The question was at which biaxial strain in the (11-20) plane the maximum zone-centre phonon frequency without LO shift of Mg2TeS (P3m1) reaches 347.2 cm⁻¹, to within 1.0 cm⁻¹. I've tried to answer it with MACE-MPA-0+D3(BJ) calculations in MACE. Bear in mind that the only settings available for runs are -2, -1, 0, +1 and +2 %.

I started at 0 %, which gave 337.5 cm⁻¹. Too low, then, though from one point there's no telling which way to go. I therefore did a second run at +1 %, which came out at 331.1 cm⁻¹. That step went the wrong way, so the next run was at -1 %, on the other side. It gave 342.5 cm⁻¹. A straight line through the last two runs reaches the target at about -1.8 %. The nearest available setting is -2 %, which gave 346.9 cm⁻¹. That falls within the tolerance, so no further runs were needed.